Which of these 13 crystals that contain zirconium has a band gap of 4.850 eV, within 0.200 eV? We calculate the band gap with r2SCAN in VASP 6.6.1, one candidate at a time. The structures used here had already been relaxed with another method, PBEsol. We do know one thing in advance: the mean atomic mass of each candidate, listed below.

\begin{tabular}{lrr}
\hline
candidate & structure & mean atomic mass (u) \\
\hline
ZrO2 & P4\_2/nmc & 41.1 \\
ZrTi2SnO8 & P-4m2 & 36.1 \\
ZrTi2NbSi4 & Pmmm & 49.0 \\
Zr6ZnPt & Pm-3 & 101.0 \\
MgZrB2O6 & R-3 & 23.3 \\
ScZrNi3Ru3 & P-4m2 & 76.9 \\
ScZr2AuO6 & I-42m & 52.0 \\
Zr2Hf3C5 & R-3m & 77.8 \\
ZrMoN2 & P-3m1 & 53.8 \\
ZrTiVN3 & I4mm & 38.7 \\
ZrTi2GeO8 & Cmm2 & 32.3 \\
ZrTiO4 & R-3m & 33.8 \\
Zr3HfO8 & Pm & 48.3 \\
\hline
\end{tabular}

For crystals that contain zirconium, earlier results give a useful rule: the mean atomic mass and the band gap mostly move in opposite directions, so a higher mean atomic mass points to a smaller band gap. We let this guide the search. Our first calculation is for ScZr2AuO6, with a result of 0.284 eV. The result is below the target, so the next candidate should have a lower mean atomic mass. We take MgZrB2O6, whose mean atomic mass is 23.3 u, and get 4.898 eV. So this crystal fits the target within the tolerance, and we stop here.